The task is to find the biaxial strain in the (100) plane that brings the in-plane stress of Tb2BiO2 (I4/mmm) to 1.615 GPa. A deviation of up to 0.400 GPa is accepted. We use PET-OMat-S in UPET. We can compute results at -3, -1.5, +1.5 and +3 %, and at no other setting.

We start at -3 %. The result is -3.979 GPa. The value so far is too low. It is known that more stretching needs more tensile stress. The next run therefore used -1.5 % and gave -1.899 GPa. A linear estimate from the last two runs points to about +1.0 %. We run the closest setting, +1.5 %, and get 1.729 GPa. This matches the target within the tolerance, so the search ends after three runs.

The runs are collected below in the order in which they were done.

| strain (%) | in-plane stress (GPa) |
|---|---|
| -3 | -3.979 |
| -1.5 | -1.899 |
| 1.5 | 1.729 |